### The share of As replaced by Sb needed for a given density of Mg3As2 (Pn-3m)

The aim is a density of 3.627 g/cm³ for Mg3As2 (Pn-3m), within 0.020 g/cm³, by changing the share of As replaced by Sb. Each setting was calculated with PBEsol, using VASP. One thing to be aware of is that the setting cannot be varied freely. Runs are possible at 0, 25, 50, 75 and 100 % and at no other values.

I started at 25 %, which gives 3.325 g/cm³. Since the result falls short and one run says nothing about the direction, the next step is simply a test at 50 %. That gives 3.457 g/cm³.

Drawing a straight line through the last two results puts the target at roughly 82 %. The closest setting I could use is 75 %, and it gives 3.559 g/cm³. If the value changed linearly, the target would be reached near 92 %. So the next run is at 100 %, the nearest setting available, giving 3.639 g/cm³. That is close enough to 3.627 g/cm³, so no further runs were needed.